### A wanted formation energy within a set of crystals of two elements

The task is to find, among 12 crystals of two elements, one whose formation energy is 0.232 eV/atom to within 0.020 eV/atom. Each candidate is calculated in turn with PBE in CP2K 2026.2.

The table below lists the volume per atom of each candidate, taken from earlier calculations.

```json
[
  {"candidate": "W3Mo2 (Fmmm)", "volume per atom (Å³)": 16.00},
  {"candidate": "PtSi (zinc blende)", "volume per atom (Å³)": 20.06},
  {"candidate": "In4Ag3 (Amm2)", "volume per atom (Å³)": 22.75},
  {"candidate": "MoSi (CsCl type)", "volume per atom (Å³)": 14.21},
  {"candidate": "PdBi (R-3m)", "volume per atom (Å³)": 23.21},
  {"candidate": "Mg7Ta (Fm-3m)", "volume per atom (Å³)": 21.68},
  {"candidate": "LiZn (Fd-3m)", "volume per atom (Å³)": 14.73},
  {"candidate": "Sc2O3 (R-3c)", "volume per atom (Å³)": 11.88},
  {"candidate": "AgS3 (Im-3m)", "volume per atom (Å³)": 17.71},
  {"candidate": "BAs (zinc blende)", "volume per atom (Å³)": 14.01},
  {"candidate": "Ge7Sn (P-43m)", "volume per atom (Å³)": 25.59},
  {"candidate": "SnBi (I-4m2)", "volume per atom (Å³)": 32.11}
]
```

Earlier results for crystals of two elements suggest a trend: a larger volume per atom usually comes with a higher formation energy. The choice of candidates follows this trend.

The search starts at LiZn, and the formation energy we obtain is -0.215 eV/atom. The result is below the target, so the next candidate should have a larger volume per atom. We take AgS3, whose volume per atom is 17.71 Å³, and get 0.227 eV/atom. So this crystal fits the target within the tolerance, and we stop here.